**Finding the share of Ge replaced by Si that gives ZnGeN2 (P2_1/c) a chosen refractive index**

The question here is at which share of Ge replaced by Si the refractive index of ZnGeN2 (P2_1/c) reaches 2.272, within 0.010. We answer it with PBE calculations in the unnamed plane-wave code. The list of possible settings is short: 0, 25, 50, 75 and 100 %. Nothing outside that list can be run.

At 25 %, our first calculation comes out at 2.379.

The value is above the target, and one point doesn't show us the direction. A second run at 0 % gives 2.444.

If we draw a straight line through the last two points, it hits the target near 66 %. So we run at 75 %, the closest available setting, and get 2.275.

That is within the tolerance, and the search stops after three runs.